The question is which biaxial strain in the (001) plane brings the density of HfWSi2O8 (Imm2) to 7.46 g/cm³, within 0.02 g/cm³. Calculations with PET-OMat-S in UPET answer it. Runs are possible only at -1, 0, +1 and +2 %.

Starting at +2 % yields 7.13 g/cm³. The value so far is too low. It is known that stretching a crystal usually lowers its density. This points to +1 %. The run there gave 7.24 g/cm³. Fitting a straight line to the last two points puts the target at about -1.0 %. The run at -1 %, the nearest option, gives 7.46 g/cm³. This is close enough to 7.46 g/cm³. The search is complete.